Finding the pressure that gives BiSbSe3 (R3m) its desired density

Calculations with r2SCAN, performed in VASP 6.6.1, are used to locate the pressure at which BiSbSe3 (R3m) has a density of 7.88 g/cm³, within 0.05 g/cm³. Calculations are available only at the following settings: 0, 2, 4 and 8 GPa.

Starting at 0 GPa gives a value of 6.94 g/cm³.

It is well established that pressure raises the density. As the current result was too low, the setting 2 GPa was the sensible next choice, and it returned 7.28 g/cm³.

A straight line through the last two runs reaches the target at about 5.5 GPa. The nearest available setting is 4 GPa, which gives 7.51 g/cm³.

A linear estimate from the two most recent results points to roughly 7.2 GPa. The closest setting that can be used is 8 GPa, and it yields 7.90 g/cm³.

The value is acceptably close to 7.88 g/cm³, and no further runs are required.